### Finding a target electron affinity among single layers that contain bromine

Target: electron affinity equal to 5.228 eV within 0.080 eV, among 12 single layers that contain bromine. Method PBEsol, code GPAW 26.7.0, one candidate per run.

The band gap of each candidate is known from earlier calculations:

\begin{tabular}{lr}
\hline
candidate & band gap (eV) \\
\hline
MgCdBr4 & 3.4 \\
NaSbBr4 & 2.0 \\
MgHgBr4 & 2.2 \\
CrCoS2Br2 & 0.0 \\
SnBrN & 1.6 \\
MgZnBrCl3 & 4.1 \\
ZnGeBr6 & 1.5 \\
ScSb2Se4Br & 0.9 \\
ZnBr2 & 3.5 \\
CrFeBr6 & 0.5 \\
MgZnBr4 & 3.5 \\
CdNi2Br6 & 0.8 \\
\hline
\end{tabular}

In single layers that contain bromine, the band gap and electron affinity have mostly moved in opposite directions in earlier results: a larger band gap, a smaller electron affinity. That is used to pick the next candidate.

1. NaSbBr4 first: 4.716 eV.
2. Too low. Moving to a smaller band gap, I ran ScSb2Se4Br (band gap 0.9 eV) and got 4.306 eV.
3. The result for ScSb2Se4Br moved away from the target, against the rule of thumb, so band gap is not the only factor. Since the value is too low, a smaller band gap is needed. CrCoS2Br2, with 0.0 eV, gives 5.463 eV.
4. From a straight-line estimate the target should lie at a band gap of about 0.2 eV. Next is CrFeBr6 (0.5 eV), giving 5.903 eV.
5. Contrary to the rule of thumb, CrFeBr6 lands further from the target, so more than band gap matters. Since the value is too high, a larger band gap is needed. CdNi2Br6, with 0.8 eV, gives 5.173 eV.

This crystal meets the target within the tolerance. Total: five runs.